My question here is simple: what pressure brings the minimum direct gap of LuNbO4 (P-4m2) to 1.88 eV, give or take 0.01 eV? To find out, I ran PBE calculations in SIESTA. Only the following settings could be computed: 0, 5, 10, 15 and 20 GPa.

My first run, at 5 GPa, gives 1.90 eV. The result is too high, and I do not yet know which way to turn. At 15 GPa, I get 1.85 eV. A straight line through the last two runs reaches the target at about 9.0 GPa. The nearest setting available is 10 GPa, and it gives 1.88 eV. This falls within the tolerance, and I stopped there.

The following table collects each of the runs mentioned so far, from first to last.

| pressure (GPa) | minimum direct gap (eV) |
|---|---|
| 5 | 1.90 |
| 15 | 1.85 |
| 10 | 1.88 |